Among 8 crystals of space group P-31m, we look for one with a lattice parameter c within 0.030 Å of 5.103 Å. Calculations with CHGNet 0.3.0 in the chgnet package are run for one candidate at a time.

Each candidate's mean atomic mass is already available, as the table shows.

\begin{tabular}{lr}
\hline
candidate & mean atomic mass (u) \\
\hline
BaSb2O6 & 52.98 \\
Hf6O & 155.28 \\
Sn6O & 104.04 \\
SrSb2O6 & 47.46 \\
CaSb2O6 & 42.18 \\
Li2ZrF6 & 24.34 \\
NiP2O6 & 24.07 \\
PbSb2O6 & 60.75 \\
\hline
\end{tabular}

The choice is guided by earlier results for crystals of space group P-31m, in which a higher mean atomic mass mostly comes with a larger lattice parameter c. For the first candidate, SrSb2O6, the calculation gives 5.378 Å. This is too high, so the next candidate should have a lower mean atomic mass: NiP2O6, with 24.07 u. It gives 4.452 Å. The linear estimate from the last two results is a mean atomic mass of about 40.51 u. Of the crystals left, CaSb2O6, at 42.18 u, is nearest, and it gives 5.074 Å. This is the crystal we were looking for, so the search ends here.